## Finding the biaxial strain in the (110) plane at which Ba2NbRuO6 (P4/mmm) has the desired mean nearest-neighbour distance

At what biaxial strain in the (110) plane does the mean nearest-neighbour distance of Ba2NbRuO6 (P4/mmm) reach 2.164 Å, within 0.002 Å? This is determined by calculations with PBEsol in Quantum ESPRESSO 7.5. Only the settings -1.5, 0, +1.5 and +3 % are available for runs.

Starting at +3 %, the result is 2.176 Å.

The value obtained is too high. Physically, stretching a crystal usually moves its atoms apart. The search accordingly proceeds to +1.5 %, with a result of 2.164 Å.

Since this is within the tolerance, the search is closed, having taken two runs in total.